Which of 11 aluminium vacancies has a defect formation energy of 9.436 eV, within 0.400 eV? The defect formation energy is calculated with PBEsol in Quantum ESPRESSO 7.5, one candidate at a time.

In the following table, the maximum shift of a host atom known from earlier calculations is shown for each candidate.

```
candidate  crystal structure                                      defect  max. shift of a host atom (Å)
Al2InN3                 P3m1  Al vacancy (site 4 of 4), cell of 35 atoms                          0.358
Al3B5N8                   Cm  Al vacancy (site 1 of 3), cell of 31 atoms                          0.189
Ti2Al5                  R-3m  Al vacancy (site 3 of 3), cell of 27 atoms                          0.079
GaAlSb2                   Pm  Al vacancy (site 1 of 3), cell of 23 atoms                          0.374
GaAl3N4                P-43m                Al vacancy, cell of 31 atoms                          0.211
Ti3Al8Mo                Imm2  Al vacancy (site 7 of 8), cell of 23 atoms                          0.173
GaAlN2                Pmc2_1                Al vacancy, cell of 31 atoms                          0.223
AlP                 wurtzite                Al vacancy, cell of 35 atoms                          0.102
Ti3Al5                  Pmmm  Al vacancy (site 2 of 4), cell of 31 atoms                          0.086
BaAlBO3F2              P-62c                Al vacancy, cell of 47 atoms                          0.256
Al3GaO6                   R3  Al vacancy (site 3 of 3), cell of 39 atoms                          0.305
```

For aluminium vacancies, a higher defect formation energy has mostly been found together with a larger maximum shift of a host atom in earlier results, and candidates are chosen on this basis.

The search is begun with the Al vacancy in AlP, for which 5.035 eV is obtained.

The value falls short of the target. Next, the Al vacancy in GaAl3N4 is chosen for its larger maximum shift of a host atom (0.211 Å), and 9.451 eV is obtained.

The crystal looked for is thus identified, its result matching the target of 9.436 eV.